We asked at which biaxial strain in the (100) plane the volume per atom of In2AsP (Pm) reaches 26.92 Å³, to within 0.03 Å³, and answered this with PBEsol calculations in VASP. Runs could be performed only at 0, +0.5, +1 and +1.5 %.

Starting at 0 %, we obtain 26.75 Å³.

At this point the value is too low. It is known that stretching a crystal usually gives it more volume. Following this, we chose +0.5 %, which gives 26.92 Å³.

This is within the tolerance, so the search is complete.